I want to find, among 14 crystals of three elements, one with a transverse speed of sound of 2.03 km/s, within 0.10 km/s. I compute the candidates one after another with PET-OMat-S in UPET 0.3.1. From earlier calculations I already have the mean nearest-neighbour distance for every candidate:

```
candidate         structure  mean nearest-neighbour distance (Å)
Pb4Se5S3                 Cm                                2.777
Al2NiRh                C2/m                                2.521
Li6CoSb2              P-62m                                2.771
NaSrP                P4/nmm                                2.823
KCaF3      cubic perovskite                                2.426
Ti2SiGe                C2/m                                2.620
Pb4SeS3               Pm-3m                                3.032
HfVO4                P2_1/c                                1.970
Ir4SiGe                R-3m                                2.449
Sc5Al3N8               C2/m                                2.145
HfTa3C4              P4/mmm                                2.243
NbCr3C4                Pmmm                                2.052
MgCd3Te4              P-43m                                2.840
Zr2FeAu3               R-3m                                2.772
```

Earlier results for crystals of three elements show that those with a larger mean nearest-neighbour distance mostly have a lower transverse speed of sound. I use this to guide the choice of the next candidate.

My first calculation is for Al2NiRh. It gives 2.71 km/s. Too high. The next candidate has a larger mean nearest-neighbour distance: Ti2SiGe (2.620 Å). The result is 2.88 km/s. The result for Ti2SiGe moved away from the target, against the rule of thumb. The mean nearest-neighbour distance is clearly not all that counts. I continue the search. Since the result exceeds the target, I choose MgCd3Te4, with a larger mean nearest-neighbour distance of 2.840 Å. It yields 1.57 km/s. Drawing a straight line through the last two results gives a mean nearest-neighbour distance of about 2.763 Å for the target. Of those left, Li6CoSb2 is closest, at 2.771 Å. The result is 2.01 km/s. This is the crystal sought. The search is complete.